The aim is a density of 8.771 g/cm³ for LaCo5 (P6/mmm), within 0.007 g/cm³, by changing the biaxial strain in the (11-20) plane. Each setting was calculated with PBEsol, using VASP. One thing to be aware of is that the setting cannot be varied freely. Runs are possible at -0.8, 0, +0.8 and +1.6 % and at no other values.

Starting at 0 %, the value is 8.727 g/cm³.

The current result is too low, and stretching a crystal usually lowers its density. Putting those two together, the next setting to try was -0.8 %. It gave 8.769 g/cm³.

This is close enough to the target of 8.771 g/cm³, and the search ends after two runs.